## Search over pressure for a target density of states near the Fermi level in NiAgAsCl (R3m)

This search fixes the pressure for which NiAgAsCl (R3m) reaches a density of states near the Fermi level of 0.441 states/eV per atom, give or take 0.010 states/eV per atom. Calculations: PBEsol, SIESTA. The only settings we can calculate are 0, 5, 10 and 20 GPa.

First run at 0 GPa: 0.658 states/eV per atom. Since the first run already uses an extreme setting and its value is too high, the search can only move one way. 10 GPa is next and gives 0.530 states/eV per atom. We fit a straight line to the last two runs, which hits the target near 17.0 GPa. The run at 20 GPa, closest to that, gives 0.448 states/eV per atom. That is within the tolerance. The search takes three runs in total.